**Screening crystals of four elements by formation energy**

We look for a formation energy of −2.80 eV/atom, within 0.10 eV/atom, among 9 crystals of four elements. One crystal is calculated at a time. The method is PBEsol, and the program is VASP 6.6.1. The table below lists the volume per atom of each candidate. These values come from earlier calculations.

```
candidate           volume per atom (Å³)
KGaSiO4 (P6_3)                    14.845
Sc2Ni2SnS (R3m)                   16.825
AlGaPbO4 (Cc)                     14.621
Sr2TiMnO6 (P4/mmm)                11.291
AlTlHgTe4 (I-4)                   33.104
LaYCu2Sb4 (P4mm)                  22.986
KHf2SbO6 (I-42m)                  13.062
GaIn3Tl4C6 (Pm)                   17.362
HfTi3C2N2 (Pmm2)                  10.216
```

The choice of candidate relies on earlier results for crystals of four elements. In those results, the formation energy is mostly higher where the volume per atom is larger.

The first crystal tried is KHf2SbO6, with a formation energy of −2.69 eV/atom. This is too high. So a crystal with a smaller volume per atom is next: Sr2TiMnO6, with 11.291 Å³. It gives −2.83 eV/atom. This matches the target of −2.80 eV/atom within the tolerance. The search ends with this crystal.